Which of 14 crystals that contain hafnium has a band gap of 2.696 eV, within 0.200 eV? The band gap is calculated with LDA in GPAW 26.7.0, one candidate at a time. The table lists the mean nearest-neighbour distance for each candidate, taken from earlier calculations.

| candidate | structure | mean nearest-neighbour distance (Å) |
|---|---|---|
| HfPbO3 | cubic perovskite | 2.210 |
| HfSnPb2O6 | P4/mmm | 2.183 |
| Hf2GeSnO8 | Pm | 1.944 |
| HfSnO3 | R3m | 2.043 |
| HfS | WC type | 2.563 |
| Hf4CdSnC2 | P-6m2 | 2.441 |
| Hf2GeSnC2 | P3m1 | 2.186 |
| HfTiGe2 | Amm2 | 2.614 |
| HfO2 | P4_2/mnm | 2.065 |
| HfCo2 | cubic Laves | 2.509 |
| Hf2CS2 | I4/mmm | 2.346 |
| MgHfB2O6 | R-3 | 1.514 |
| HfO2 | P4_2/nmc | 2.055 |
| HfSiN2O | Cc | 1.720 |

Earlier results for crystals that contain hafnium link mean nearest-neighbour distance and band gap: where the mean nearest-neighbour distance is larger, the band gap is mostly smaller. This rule guides the search.

1. First up is MgHfB2O6, with a result of 4.863 eV.
2. Since the value is too high, HfSiN2O follows, with its larger mean nearest-neighbour distance of 1.720 Å. The result is 3.643 eV.
3. The last two results, joined by a straight line, suggest a mean nearest-neighbour distance of about 1.880 Å. Among the remaining crystals, Hf2GeSnO8 at 1.944 Å is closest. It gives 2.809 eV.

This crystal meets the target within the tolerance, which ends the search.